The aim was to find the biaxial strain in the (001) plane at which the density of Co4RuSi10 (Immm) reached 5.220 g/cm³, within 0.007 g/cm³. This was done with PBE calculations in the unnamed plane-wave code. The calculations were restricted to the settings -1.5, -0.75, 0, +0.75 and +1.5 %, and no other values were accessible.

The search began at 0 %, which gave 5.142 g/cm³.

At this stage the result was too low. It is known that stretching a crystal usually lowers its density, so the search moved to -1.5 %. There the value was 5.219 g/cm³. Since this fell within the tolerance, the search stopped after two runs.